## Searching crystals that contain arsenic for the desired estimated Vickers hardness

The aim here is to find which of 8 crystals that contain arsenic has an estimated Vickers hardness of 5.31 GPa within 0.10 GPa, calculating the estimated Vickers hardness with PET-OMat-S in UPET for one candidate at a time.

Previous calculations supply the bulk modulus for all candidates, listed in the table that follows.

```
candidate      structure  bulk modulus (GPa)
Al2B3As5             R3m                  91
Ga3As2N            I-4m2                  78
Al2GaAs2N           P3m1                  75
Al4Ga2Sb3AsP2         Pm                  57
In8SbAs2P5           R3m                  51
Al3SbAsP          C222_1                  64
AlGa2In3As6           P1                  54
Ga6SbAs5              Cm                  54
```

The choice of candidates was guided by a trend seen earlier for crystals that contain arsenic: where the bulk modulus is higher, the estimated Vickers hardness is mostly higher as well.

Al4Ga2Sb3AsP2 is taken first, and its estimated Vickers hardness comes to 5.01 GPa. Since the result lies below the target, the next candidate has a higher bulk modulus. It is Al3SbAsP, at 64 GPa, and it gives 5.39 GPa. That matches 5.31 GPa within the tolerance, so this crystal is the one being looked for.